### Exercise: choosing from films that contain silicon by ionisation energy

We searched among 15 films that contain silicon for one with an ionisation energy of 8.662 eV, within 0.100 eV, calculating the ionisation energy of one candidate at a time with r2SCAN+rVV10 in VASP. The calculations started from structures that had been relaxed with PBE. Earlier calculations had given the band gap for every candidate. These values are collected in the following table.

```
candidate,crystal structure,film,band gap (eV)
SiSn(0001),P-6m2,"21.1 Å, H-capped",0.37
SiGe3(10-10),P6_3mc,"7.0 Å, H-capped",1.24
SiO2(0001),P3_121,11.0 Å,4.16
Si2SO3(001),–,"7 Å, S at the surface",3.30
MgSiP2(010),Pna2_1,4.0 Å,1.89
SiSnSeO3(100),–,"9 Å, Se at the surface",0.55
Si3Pb2C5(100),C2,15.0 Å,1.05
Si2SeO3(001),–,"7 Å, Se at the surface",2.81
MgSiO3(10-11),R-3,7.9 Å,3.70
SnSiO4(010),Cmmm,13.0 Å,1.83
SiGe5(11-20),P3m1,"8.1 Å, H-capped",1.31
SiC(10-10),wurtzite,"8.0 Å, H-capped",3.35
Si15Sb2N18(0001),–,"7 Å, Sb at the surface",1.70
Si3N4(0001),P6_3/m,7.3 Å,2.27
TiSi3C4(11-20),P3m1,7.8 Å,0.99
```

The choice was guided by earlier results for films that contain silicon: among them, a larger band gap mostly came with a higher ionisation energy.

The first candidate was SnSiO4(010), whose ionisation energy came out as 7.630 eV. The last value fell short of the target, so Si2SeO3(001), with its larger band gap of 2.81 eV, was calculated next, giving 6.754 eV. The rule of thumb failed for Si2SeO3(001), whose result moved away from the target. Since band gap evidently did not settle the matter alone, we carried on. Since the value was below the target, the search moved to a larger band gap with SiO2(0001), at 4.16 eV, which gave 8.729 eV. This crystal met the target within the tolerance, and the search ended after three runs.